Search over biaxial strain in the (001) plane for a prescribed maximum zone-centre phonon frequency without LO shift of SiGe (Pmna)

The biaxial strain in the (001) plane is varied until the maximum zone-centre phonon frequency without LO shift of SiGe (Pmna) equals 520.24 cm⁻¹ to within 1.00 cm⁻¹. Each run is a calculation with r2SCAN in GPAW. Calculations are available only at the following settings: -3, -2, -1 and 0 %.

An initial calculation at 0 % yields 495.54 cm⁻¹. With the first run placed at the limit of the range and its value below the target, the choice of direction is fixed. The workflow proceeds to -2 %, for which the result is 511.70 cm⁻¹. A straight line through the last two runs reaches the target at about -3.1 %. The nearest available setting is -3 %, which gives 519.91 cm⁻¹. This value agrees with the target of 520.24 cm⁻¹ within the tolerance, so no further run is required.

For reference, all runs described above are summarised below in chronological order.

| strain (%) | max. phonon at Γ, no LO shift (cm⁻¹) |
|---|---|
| 0 | 495.54 |
| -2 | 511.70 |
| -3 | 519.91 |